At what share of In replaced by Al does In6As5P (Cm) get a volume per atom of 24.0 Å³, within 0.3 Å³? Calculations with PBE in the unnamed code answer that. As for the grid, it covers 0, 33.3, 66.7, 83.3 and 100 % and nothing in between, since no other settings could be run.

Starting at 33.3 %, the result is 26.8 Å³. Since the value is too high and a single point gives no direction, I tried 66.7 % next, which gives 24.8 Å³. Based on a straight line through the previous two runs, about 80 % should do it. Running at 83.3 %, the nearest option, gives 23.9 Å³. That is within tolerance of the target, so the search stops here.

For reference, this table lists every run from the steps above, in order.

| share replaced (%) | volume per atom (Å³) |
|---|---|
| 33.3 | 26.8 |
| 66.7 | 24.8 |
| 83.3 | 23.9 |